**Finding a crystal with a specified Young's modulus among crystals that contain titanium**

The search is for a crystal among 12 crystals that contain titanium whose Young's modulus is 252 GPa within 9 GPa. Calculations with PET-OMat-S in UPET 0.3.1 are done for one candidate at a time.

For each candidate, formation energy is already known from earlier calculations and is listed here:

\begin{tabular}{lr}
\hline
candidate & formation energy (eV/atom) \\
\hline
ZrTi2VSi6Ge2 (C222) & -0.4586 \\
TiAl2Co3 (P-3m1) & -0.6031 \\
Ti3Co3SiGe2 (P-62m) & -0.6736 \\
Ti3TaCo8 (R3m) & -0.2909 \\
Ti4NbCrN6 (P-3m1) & -1.4165 \\
Hf2Ti2VSi3 (Pm) & -0.5033 \\
TiAlNiRu (P4mm) & -0.6608 \\
TiCoSn (P6\_3/mmc) & -0.3157 \\
Ti2CrB2 (P4/mbm) & -0.6602 \\
HfTi4C2N3 (R3m) & -1.4317 \\
TiTaSi2 (Immm) & -0.3920 \\
Ti2MoCN2 (I4mm) & -1.0190 \\
\hline
\end{tabular}

Previous results on crystals that contain titanium were used as a guide. For these, a higher formation energy has mostly been accompanied by a lower Young's modulus.

The first candidate is Ti2CrB2, for which a Young's modulus of 394 GPa is obtained. This is too high, so a crystal with a higher formation energy is taken next: Ti3TaCo8, with a formation energy of -0.2909 eV/atom. It gives 255 GPa. The search therefore stops here, since this is the crystal that was sought.